Exercise: search 15 crystals of space group R3m for a density of 6.488 g/cm³. The tolerance is 0.200 g/cm³. We calculate one candidate at a time with PET-MAD-S 1.6 in UPET 0.3.1.

The mean atomic mass of each candidate is already known. It is listed below.

```
candidate   mean atomic mass (u)
Al3GaAsP3                     40
CaTi2PbO6                     44
NbAlC                         44
Si2GeN4                       26
AlInBi2                      140
CdRuP2                        69
In5BiSb3P                    118
Al5As3P2                      42
CoNi2RuSi8                    42
AlGaHgO4                      52
SrTiO3                        37
K4TaNb3S12                    50
HfC                           95
Li2In2Ag                      70
GaIn4As2N3                    72
```

Among crystals of space group R3m, a higher mean atomic mass mostly goes with a higher density. This is known from earlier results. It helps us choose the next candidate.

The search begins with In5BiSb3P, which gives 5.823 g/cm³. Too low. Next comes AlInBi2, with a higher mean atomic mass of 140 u. It yields 6.602 g/cm³. That is close enough to 6.488 g/cm³. This crystal is our answer.